**Screening crystals that contain aluminium for a target formation energy**

We look for a crystal with a formation energy of -0.267 eV/atom, within 0.030 eV/atom, among 9 crystals that contain aluminium. Each candidate is calculated separately with PET-OMat-S, using UPET. The table below gives the mean nearest-neighbour distance of each candidate, taken from earlier calculations.

```
candidate           mean nearest-neighbour distance (Å)
Al4Ga2Sb3As3 (Pm)                                2.5528
ScAl2GaN4 (P-42m)                                1.9527
AlGaSbP3 (P3m1)                                  2.4252
Al2GaN3 (I4/mmm)                                 2.0376
AlInAs2 (P-4m2)                                  2.5424
Ta3Al4C6 (R-3m)                                  2.0707
NbAl12 (Im-3)                                    2.7699
MnAl2ReGe2 (P-4m2)                               2.5520
Al2In3SbAs4 (Cm)                                 2.5816
```

In earlier results for crystals that contain aluminium, candidates with a larger mean nearest-neighbour distance have mostly had a higher formation energy. This is used here to narrow the choice. Starting with ScAl2GaN4, we obtain -1.189 eV/atom. Since the last result is too low, Al2In3SbAs4 is chosen next for its larger mean nearest-neighbour distance of 2.5816 Å. The calculation gives -0.267 eV/atom. This crystal meets the requirement, and the search is complete after two runs.